The question here is which biaxial strain in the (001) plane brings the minimum direct gap of Ca6As2Br3Cl3 (Pmmm) to 1.25 eV within 0.01 eV. It is answered with PBEsol calculations in VASP. The choice is limited to -4.5, -3, -1.5 and 0 %, because runs were possible only at these settings.

The search begins at 0 %, and the result there is 1.52 eV. With the first run at the limit of the range and its value too high, only the settings on the far side were left to try. -1.5 % came next and gave 1.45 eV. The last two runs give a linear estimate of about -5.8 %. The nearest setting to this is -4.5 %, where the result is 1.25 eV. This meets the target within the tolerance, which ended the search.